Among 9 crystals that contain oxygen, we seek one whose elastic constant C33 equals 447 GPa within 10 GPa. The elastic constant C33 is computed with RPBE in SIESTA, for a single candidate per run.

Earlier calculations already give the volume per atom for every candidate. These values are collected in the following table.

| candidate | structure | volume per atom (Å³) |
|---|---|---|
| SiO2 | P4_12_12 | 14.18 |
| Al2O3 | R-3c | 8.87 |
| TaNbAg2O6 | R3 | 12.96 |
| Cs2TaNbO6 | P4/mmm | 14.50 |
| SiO2 | rutile | 8.19 |
| ScGaCu2O4 | P-3m1 | 12.71 |
| GaInCu2O4 | P-3m1 | 13.42 |
| ScAlO3 | R3c | 10.20 |
| Na2TaNbO6 | P4/mmm | 12.78 |

For crystals that contain oxygen, earlier results indicate that the elastic constant C33 is mostly lower when the volume per atom is larger. The next candidate is chosen with this in mind.

We start with SiO2 (P4_12_12) and obtain an elastic constant C33 of 52 GPa. The value falls short of the target. A candidate with a smaller volume per atom is Al2O3 (8.87 Å³), and its result is 453 GPa. The search is complete: this is the crystal we were after, found after two runs.